## Locating the biaxial strain in the (100) plane that yields a desired strain normal to the plane for GaAlN2 (Pmn2_1)

Using VASP with PBEsol, we search for the biaxial strain in the (100) plane that brings the strain normal to the plane of GaAlN2 (Pmn2_1) to 1.166 % within 0.200 %. Only the settings -3, -1.5, +1.5 and +3 % are admissible for the calculations.

The search begins at -3 %, with a result of 2.249 %. The value obtained so far is too high. It is known that a crystal that is stretched in a plane usually gets thinner across it, so the search moves to +1.5 % and obtains -0.872 %.

A straight line through the last two runs reaches the target at about -1.4 %. The nearest available setting, -1.5 %, gives 1.034 %. This value falls inside the tolerance, which concludes the search.